Among 11 crystals of space group Ima2, a crystal is sought whose density is 3.779 g/cm³ ± 0.080 g/cm³. Candidates are calculated one by one with PBE in VASP 6.6.1. For every candidate the mean atomic mass is available in advance:

```
candidate    mean atomic mass (u)
MgGeN2                       31.2
ZnGeN2                       41.5
Ga2TeS                       74.8
Al2GaInAsP3                  50.8
BaCeNCl3                     66.3
In2TeS                       97.3
Sn2TeS3                      76.9
Mg2SeS                       39.9
K2Zn3P2Br2                   55.1
Cs2BaSi4                     73.6
HfSiO4                       45.1
```

In earlier results for crystals of space group Ima2, the density mostly rises with the mean atomic mass: a higher mean atomic mass goes with a higher density. The candidates are chosen accordingly.

BaCeNCl3 is calculated first. Its density is 4.188 g/cm³.

The value is above the target, which calls for a lower mean atomic mass. Al2GaInAsP3, at 50.8 u, gives 3.699 g/cm³.

The tolerance is met, and this crystal is the one looked for. The search took two runs.